Candidate by candidate, PBEsol calculations in GPAW test 8 crystals of space group P4/mmm for a maximum zone-centre phonon frequency without LO shift within 10.00 cm⁻¹ of 247.91 cm⁻¹. From earlier calculations, the volume per atom of each candidate is known. The values are as follows.

```
candidate,volume per atom (Å³)
TaMoN2,10.2
TiCu2Au,14.1
Pd2SiGe,14.8
Al2PtW,14.5
NaLiCl2,19.3
ZrTiCN,11.0
CdSnS2,21.4
TiRu2Mo,14.3
```

In earlier results for crystals of space group P4/mmm, candidates whose volume per atom is larger mostly have a maximum zone-centre phonon frequency without LO shift that is lower. This guides which one the search tries.

First up is CdSnS2, yielding 201.59 cm⁻¹.

Since the value lies below the target, we choose Pd2SiGe for its smaller volume per atom, 14.8 Å³. Its result is 297.19 cm⁻¹.

A linear estimate places the target at a volume per atom of about 18.2 Å³. The candidate nearest to that is NaLiCl2, at 19.3 Å³, and it gives 247.62 cm⁻¹.

With that, the search finds its crystal and ends.